For FeNi (R-3m), the biaxial strain in the (0001) plane is sought at which the Fermi velocity equals 3.714 ×10⁵ m/s within a tolerance of 0.010 ×10⁵ m/s. The calculations are done with r2SCAN in GPAW. All calculations use crystal structures that had previously been relaxed with PBEsol. Only the settings 0, +0.5, +1 and +1.5 % are available for the runs.

The initial calculation at 0 % yields 3.870 ×10⁵ m/s. The first run, at the extreme setting, gave a value that was too high, which leaves only one direction open. The run at +0.5 % comes next and yields 3.785 ×10⁵ m/s. The straight line through the two most recent results meets the target at roughly +0.92 %. At +1 %, the nearest setting available, the result is 3.709 ×10⁵ m/s. The target is thus met within the tolerance, and the search concludes after three runs.